In this part I wanted to find out at which pressure the Fermi velocity of AlIr (CsCl type) reaches 4.76 ×10⁵ m/s, within 0.01 ×10⁵ m/s. To answer this I ran calculations with AM05 in Elk. For the geometry of each crystal I used structures relaxed earlier with r2SCAN. Runs were possible only at 0, 2.5, 5 and 7.5 GPa, so I had to choose from these values.

At 2.5 GPa, where I began, the value came out as 4.66 ×10⁵ m/s. With the value too low and only one point so far, I needed a second run to see the trend. At 0 GPa I got 4.57 ×10⁵ m/s. From a linear estimate based on the last two runs, the target should be at about 5.3 GPa. I ran the closest available setting, 5 GPa, and got 4.75 ×10⁵ m/s. Because this result is within the tolerance of the target, I did not need any further runs.